### Screening crystals that contain barium by band gap

Among 11 crystals that contain barium, the aim is to find one with a band gap of 6.61 eV, within 0.20 eV, by calculating the band gap with HSE06@PBE in GPAW 26.7.0 for one candidate after another. Before these calculations, the structures were relaxed with another method, PBE.

The table below lists the mean atomic mass, already known, for each candidate.

| candidate | structure | mean atomic mass (u) |
|---|---|---|
| BaSb2O6 | P-31m | 53 |
| Ba4TaNbAl2O12 | I4/mmm | 53 |
| BaSrZr2O6 | I-42m | 50 |
| BaSr2MgSn2O8 | P-3m1 | 50 |
| BaCNClO | P2_1/m | 43 |
| Ba3BiP | P-6m2 | 130 |
| Ba2ZnHgO4 | P2 | 76 |
| BaHf2SnO6 | Amm2 | 71 |
| BaSrZr2O6 | Imm2 | 50 |
| Ba2Hf2S3O3 | Fmmm | 78 |
| Ba4HgSnS6 | P-3m1 | 88 |

Earlier results for crystals that contain barium show that those with a higher mean atomic mass mostly have a smaller band gap, which guides the choice among these candidates.

To begin with, Ba2Hf2S3O3 is calculated and yields 2.02 eV. Next, because the value is too low, comes BaCNClO, whose mean atomic mass of 43 u is lower. Its result is 6.75 eV. Since this is within the tolerance of the target value, this crystal is the one that was looked for, found after two runs.